The target is a maximum atomic spin moment of 2.174 μB within 0.070 μB. Candidates are 9 crystals that contain selenium, calculated successively with LDA in VASP. Before these calculations, each structure was relaxed with PBE. Each candidate's density of states near the Fermi level, taken from earlier calculations, is listed in the table.

```
candidate,structure,DOS within 0.2 eV of the Fermi level (states/eV per atom)
TiCrSe3,R3c,0.634
Mn2Bi2Se2O3,I4/mmm,0.431
MnCdTeSe,P3m1,0.474
Cs2Mn3SeN2,P6/mmm,0.600
MnCrSe2,Imm2,0.677
BaCoSeO,Cmcm,0.720
TaVSe5,I4mm,0.717
MnZnTeSe,P3m1,0.519
MnNiTeSe,P3m1,0.588
```

Guided by earlier results, in which crystals that contain selenium with a higher density of states near the Fermi level mostly show a smaller maximum atomic spin moment, the search proceeds accordingly.

First, Cs2Mn3SeN2 is calculated: 3.911 μB.

To lower the result, the next candidate has a higher density of states near the Fermi level: BaCoSeO at 0.720 states/eV per atom, yielding 2.195 μB.

This crystal meets the target of 2.174 μB, ending the search after two runs.